Here we look for a crystal with a band gap of 2.19 eV, within 0.10 eV, among 15 crystals that contain magnesium. One candidate at a time is calculated with HSE06 using VASP. For the geometry, the structures were taken as relaxed earlier with r2SCAN. Before starting, here is the mean atomic mass of each candidate, which is already known.

```
candidate,structure,mean atomic mass (u)
MgGeAsP,I2_12_12_1,51
Mg2GeSnP4,I-4,45
MgZnCdO3,P2_1/m,42
MgZnSn2As4,I-4,78
Mg2ZnCdSe2S2,C2/m,56
Mg2TeS,P3m1,52
MgCdPb2O4,P4mm,77
MgZn2CdO4,R3m,41
Mg6Te5Se,Cmmm,72
MgVAsO6,Cm,27
MgWPb2O6,Fm-3m,72
CaMg2Bi2,P-3m1,101
MgHg2Se2S,P3m1,103
MgZn2Te3,Cmc2_1,90
Mg2Zn2TeS3,P3m1,50
```

Here a trend helps: among crystals that contain magnesium, a higher mean atomic mass mostly goes with a smaller band gap, according to earlier results. This guides which candidate to try next. Starting with Mg2ZnCdSe2S2, the calculation yields 1.49 eV. This is too low, so a crystal with a lower mean atomic mass is taken next: MgZnCdO3, with 42 u. It gives 2.58 eV. From the last two results, a linear estimate points to a mean atomic mass of roughly 47 u. We try Mg2GeSnP4, whose mean atomic mass of 45 u is nearest, and obtain 2.29 eV. Here we have found the crystal we wanted, after three runs.